This entry records a search for the biaxial strain in the (110) plane at which Co2PdPt (P4mm) has a volume per atom of 13.126 Å³, to within 0.020 Å³. All runs use PBE in the unnamed code. The accessible settings are limited to -3.6, -2.4, -1.2 and 0 %, and the answer is therefore confined to these values.

Starting at 0 %, the calculation yielded 13.427 Å³. Given that stretching a crystal usually gives it more volume, a value that is too high indicates on which side the next setting should lie. Accordingly, -1.2 % was chosen and gave 13.277 Å³. The last two results, joined by a straight line, indicate roughly -2.4 %. At -2.4 %, the closest setting, the result was 13.127 Å³. The result agrees with the target of 13.126 Å³ within the tolerance, so no further runs are needed. The search took three runs.

The following table lists the runs in the order of their execution.

```
strain (%)  volume per atom (Å³)
0                         13.427
-1.2                      13.277
-2.4                      13.127
```